## TaNbC2 (P4/mmm): reaching a target strain normal to the plane by varying the biaxial strain in the (110) plane

This entry searches for the biaxial strain in the (110) plane at which TaNbC2 (P4/mmm) has a strain normal to the plane of -0.258 %, within 0.050 %. All runs use PBEsol in GPAW 26.7.0. Runs are available only at -1.5, -0.75, +0.75 and +1.5 %.

At -0.75 %, the first run gives 0.231 %.

Current value: too high. It is known that a crystal that is stretched in a plane usually gets thinner across it. That points to +0.75 %, which gives -0.240 %.

That is close enough to -0.258 %. Search done after two runs.